Among 9 films with (11-20) faces, one with an ionisation energy of 6.016 eV, within 0.070 eV, is sought. Calculations use HSEsol in VASP, for one candidate at a time. Before these calculations, the structures were relaxed with a different method, r2SCAN.

The table below gives the band gap of every candidate. These values come from earlier calculations.

```
candidate        crystal structure   film  band gap (eV)
Al3AsPN(11-20)                P3m1  7.3 Å            2.1
Al3As2P(11-20)                P3m1  6.0 Å            1.0
CdO(11-20)                wurtzite  3.6 Å            2.4
ZnSiN2(11-20)                 P3m1  7.6 Å            2.3
Pb2TeS(11-20)                 R-3m  6.7 Å            0.2
NaBeAs(11-20)             P6_3/mmc  5.7 Å            1.9
Cd5Te4S(11-20)                 R3m  9.0 Å            2.1
MgZn4S5(11-20)                 R3m  3.9 Å            4.2
Y2ScAlO6(11-20)              P-6m2  5.3 Å            4.3
```

In earlier results for films with (11-20) faces, the band gap and the ionisation energy mostly rise together. A larger band gap thus points to a higher ionisation energy. This guides the choice.

The search begins with Al3AsPN(11-20), which gives an ionisation energy of 5.770 eV.

This lies below the target. We therefore try CdO(11-20), whose band gap is larger, at 2.4 eV. Its result is 6.626 eV.

From the last two results, a linear estimate gives a band gap of about 2.2 eV. Among the remaining crystals, ZnSiN2(11-20) is nearest, at 2.3 eV. The calculation gives 5.974 eV.

This crystal meets the target of 6.016 eV. No more candidates need testing.